Finding a target band gap among crystals that contain lanthanum

Target: a band gap of 5.21 eV ± 0.20 eV, among 12 crystals that contain lanthanum. Each band gap is calculated individually with RPBE in PySCF. The crystal structures were relaxed beforehand with PBE.

The mean atomic mass of each candidate is already known:

```
candidate,mean atomic mass (u)
KLaTi2O6 (Amm2),36.97
LaYAl2O6 (R32),37.78
La4PbSb2 (I-42d),143.77
LaIrSi3 (I4mm),83.08
LaYO3 (P3m1),55.16
LaScAl2O6 (R32),33.38
LaYAl2O6 (P4/mmm),37.78
LaLuAl2O6 (R32),46.38
LaHf3Bi5 (P-62m),191.03
LaGdPt2Bi2 (P-4m2),184.05
LaLuO3 (P3m1),72.38
LaTe (rock salt),133.25
```

Earlier results for crystals that contain lanthanum show that those with a higher mean atomic mass mostly have a smaller band gap. This guides the choice of the next candidate. First, LaLuO3 is calculated, giving a band gap of 4.23 eV. Below the target, so the search turns to a lower mean atomic mass. LaLuAl2O6, at 46.38 u, yields 5.13 eV. The search therefore ends here, with this crystal as the one sought.